### Tuning the volume per atom of CaMg2N2 (P-3m1) by biaxial strain in the (0001) plane

The question is which biaxial strain in the (0001) plane gives CaMg2N2 (P-3m1) a volume per atom of 12.45 Å³, allowing 0.02 Å³. It is settled by LDA calculations in SIESTA. The data cover the settings -2.4, -1.6, -0.8 and 0 % and no others.

Starting at 0 % yields 12.73 Å³.

It is known that stretching a crystal usually gives it more volume. With the current value too high, the next run uses −0.8 % and yields 12.60 Å³.

On a straight line through the previous two results the target falls at about −1.72 %. Running at −1.6 %, the nearest setting, gives 12.46 Å³.

Here the result is close enough to 12.45 Å³ to fall within the tolerance, which ends the search.